The task is to find, among 9 crystals that contain gallium, one whose minimum direct gap is 3.055 eV within 0.100 eV. Calculations use PBE in Quantum ESPRESSO, one crystal at a time. The structures used here were relaxed with LDA in advance.

Known mean atomic masses of the candidates:

| candidate | structure | mean atomic mass (u) |
|---|---|---|
| Ga4SbP3 | Amm2 | 62 |
| GaIn2BiO6 | R3 | 60 |
| ZnAlGaS4 | I-4 | 41 |
| LuGaIn2O6 | R3 | 57 |
| Ga4AsP3 | Amm2 | 56 |
| Ga2O3 | R-3c | 37 |
| ScAlGaN3 | P3m1 | 31 |
| Al2GaN3 | P6_3mc | 28 |
| GaCuSe2 | I-42d | 73 |

The choice is guided by earlier results for crystals that contain gallium: where the mean atomic mass is higher, the minimum direct gap is mostly smaller.

1. First: Al2GaN3, with a minimum direct gap of 3.368 eV.
2. That is too high, so a crystal with a higher mean atomic mass is next: Ga2O3, at 37 u. It gives 3.412 eV.
3. This runs against the rule of thumb: Ga2O3 lands further from the target. Mean atomic mass is not the only factor. To bring the result down toward the target, we choose a higher mean atomic mass: ZnAlGaS4 with 41 u, giving 2.988 eV.

This is the crystal that was sought, and the search ends.